# TiWN2 (R-3m): finding the pressure that gives the wanted Fermi velocity

The question here is which pressure brings the Fermi velocity of TiWN2 (R-3m) to 6.21 ×10⁵ m/s, within 0.01 ×10⁵ m/s. I ran WC in FLEUR to find it. The crystal structures were relaxed beforehand with PBEsol, not with the method used here. The available runs cover 0, 1.5, 3 and 6 GPa and nothing in between.

The first run, at 0 GPa, gives 6.09 ×10⁵ m/s.

My first run used a setting at one end of the available range, and the value came out too low. That left only the settings on one side. I ran 3 GPa next, and it gave 6.15 ×10⁵ m/s.

Drawing a straight line through the last two results puts the target at about 6.0 GPa. At 6 GPa, the nearest setting I can use, the result is 6.21 ×10⁵ m/s.

This lies close enough to the target of 6.21 ×10⁵ m/s, and I stopped after three runs.